Target density for MoSe2 (P6_3/mmc): search over biaxial strain in the (0001) plane

For MoSe2 (P6_3/mmc), we look for the biaxial strain in the (0001) plane at which the density equals 7.04 g/cm³ to within 0.02 g/cm³. Each run uses PBE+D3(BJ) in VASP 6.6.1. We can run the calculation at -1.5, -0.75, 0, +0.75 and +1.5 %, but not at any other setting.

A first run at -0.75 % yields 7.21 g/cm³. The value so far is too high. Since stretching a crystal usually lowers its density, the next run moves to 0 %. It gives 7.12 g/cm³. A linear estimate from the last two runs puts the target near +0.67 %. We run at +0.75 %, the closest available setting, and obtain 7.04 g/cm³. At +0.75 % the result, 7.04 g/cm³, is close enough to 7.04 g/cm³. That ends the search after three runs.